### Which biaxial strain in the (0001) plane gives Na3LiS4 (P3m1) the volume per atom we want?

For Na3LiS4 (P3m1), which biaxial strain in the (0001) plane gives a volume per atom of 18.698 Å³, within 0.060 Å³? I find out by running PBEsol+D3(BJ) calculations in SIESTA. Runs are available at -2, -1, 0, +1 and +2 % and at no other setting.

My first run, at 0 %, gives 19.291 Å³. The current result is too high. I use the fact that stretching a crystal usually gives it more volume to choose the side, and run -1 %. The result is 18.990 Å³. The linear estimate from the last two runs is about -2.0 %. I use -2 %, the nearest available setting, which gives 18.696 Å³. With 18.696 Å³ at -2 %, I have reached 18.698 Å³ within the tolerance, after three runs.